This entry looks for a shear modulus of 38 GPa, to within 2 GPa, among 14 crystals that contain gallium, calculating one candidate at a time with PET-MAD-S 1.6 in UPET. Previous calculations give these formation energies for the candidates.

| candidate | formation energy (eV/atom) |
|---|---|
| GaInC3N6 (R3c) | −0.1073 |
| Mg2GaAgSe4 (Pmn2_1) | −0.9978 |
| Ga7As6P (R3) | −0.4520 |
| GaInSbP (Pmm2) | −0.2564 |
| Ga3BiN4 (Pm) | −0.1206 |
| Al2GaIn2N5 (Cm) | −0.7942 |
| AlGa2SbAs2 (Imm2) | −0.3812 |
| Ga5In3As4N4 (P3m1) | −0.0605 |
| Ga4AsP3 (P-43m) | −0.4937 |
| AlGaRh2 (Heusler) | −0.9509 |
| AlGa3InAs5 (Imm2) | −0.4524 |
| LiGaPdH6 (P-31c) | 0.0551 |
| AlGa3Sb2As2 (Pmm2) | −0.3380 |
| Al7Ga2As6P3 (Cm) | −0.6049 |

Within crystals that contain gallium, earlier results mostly pair a higher formation energy with a lower shear modulus. The selection follows this.

Starting with Ga3BiN4, the result is 32 GPa. The result lies below the target, so the search moves to a lower formation energy. GaInSbP, at −0.2564 eV/atom, gives 30 GPa. Moving on, since the result for GaInSbP went away from the target and does not fit the tendency. The formation energy does not settle everything. With the value too low, AlGa2SbAs2 comes next for its lower formation energy of −0.3812 eV/atom, and it gives 36 GPa. This is the crystal we were looking for, so the search stops here.